## Following the mean nearest-neighbour distance of Y3Sc2In3N8 (Cm) as the biaxial strain in the (010) plane changes, up to the target value

We want the biaxial strain in the (010) plane at which Y3Sc2In3N8 (Cm) has a mean nearest-neighbour distance of 2.3155 Å, give or take 0.0010 Å. To find it we run PET-OMAD-S calculations with UPET 0.3.1. What we have to work with is a fixed set of settings, namely 0, +1, +2 and +3 %.

We start at 0 %, which gives 2.3047 Å. What we have so far is too low. Physics helps here: stretching a crystal usually moves its atoms apart. Following that, the next setting is +2 %, and it gives 2.3251 Å. A straight line through the last two runs reaches the target at about +1.1 %. The nearest setting we can use is +1 %, and it gives 2.3155 Å. That is close enough, and with three runs made the search is finished.